We ask at which pressure the mean nearest-neighbour distance of InSe (P6_3/mmc) reaches 2.6567 Å, within 0.0010 Å, and answer this with calculations using PBE+D4 in CP2K 2026.2. Runs are available at 0, 0.5, 1, 1.5 and 2 GPa and at no other settings.

A first run at 2 GPa returns 2.6450 Å. The value so far is too low. Since pressure usually brings the atoms closer together, the search moves to 1.5 GPa, which gives 2.6504 Å. A straight line through the last two runs reaches the target at about 0.92 GPa. The nearest available setting is 1 GPa, and it gives 2.6562 Å. This meets the target of 2.6567 Å within the tolerance, so no further runs are needed.